**Selection from crystals with the cubic perovskite structure by minimum direct gap**

Among 10 crystals with the cubic perovskite structure, a crystal with a minimum direct gap of 2.831 eV, within 0.300 eV, is sought. Each candidate is calculated in turn with G0W0@PBE using ABINIT. The geometries used here had been relaxed with PBEsol. For every candidate, the mean atomic mass is known in advance, as listed here.

\begin{tabular}{lr}
\hline
candidate & mean atomic mass (u) \\
\hline
CaTiO3 & 27.2 \\
CaHfO3 & 53.3 \\
CaZrO3 & 35.9 \\
CsPbCl3 & 89.3 \\
CsCdF3 & 60.5 \\
KSrH3 & 25.9 \\
KMgF3 & 24.1 \\
RbPbBr3 & 106.5 \\
CsSrF3 & 55.5 \\
RbGeI3 & 107.8 \\
\hline
\end{tabular}

As a guide, earlier data on crystals with the cubic perovskite structure show that the minimum direct gap is mostly smaller for those whose mean atomic mass is higher. The first candidate is KMgF3, with a calculated minimum direct gap of 11.689 eV. Since the value exceeds the target, a crystal with a higher mean atomic mass is chosen next. This is RbGeI3, at 107.8 u, which gives 0.753 eV. From a straight line through the last two results, the target corresponds to a mean atomic mass of about 91.9 u. The nearest candidate left is CsPbCl3, with 89.3 u. It gives 3.195 eV. Too high. Moving to a higher mean atomic mass, the next candidate is RbPbBr3 (106.5 u), with a result of 2.457 eV. Outcome of the screening: no match. Expected range of mean atomic mass, from the results and the search rule: 89.3 u to 106.5 u. Untried candidates in that range: none. Closest computed value: 3.195 eV, for CsPbCl3.